**Searching crystals of space group P4/mmm for a given maximum zone-centre phonon frequency without LO shift**

Problem: 9 crystals of space group P4/mmm are candidates for a maximum zone-centre phonon frequency without LO shift of 602 cm⁻¹, within 20 cm⁻¹. We calculate them one by one with PET-OMat-S in UPET 0.3.1. The table below lists the mean atomic mass of each candidate, known in advance.

```
candidate,mean atomic mass (u)
LuPtSn2,151.9
Al4Ni3Cu,43.4
InNi2Sb,88.5
Co2RhW,101.2
Na2AgN,42.0
KLaSn2Se6,88.9
ZnAl3Pt12,155.5
LaAl7N8,27.5
Fe2Ni5Pt,75.0
```

For crystals of space group P4/mmm, earlier results show that those with a higher mean atomic mass mostly have a lower maximum zone-centre phonon frequency without LO shift, so the choice follows mean atomic mass.

The first candidate is InNi2Sb, with a maximum zone-centre phonon frequency without LO shift of 166 cm⁻¹. The result is below the target, so we move to a lower mean atomic mass and take LaAl7N8, at 27.5 u. Result: 883 cm⁻¹. By a straight line through the last two points, the target needs a mean atomic mass near 51.4 u. Al4Ni3Cu, with 43.4 u, is closest among the rest and yields 347 cm⁻¹. The last two results, on a straight line, meet the target at a mean atomic mass of about 35.8 u. Nearest among those left: Na2AgN, 42.0 u, giving 592 cm⁻¹. This is the crystal sought, found after four runs.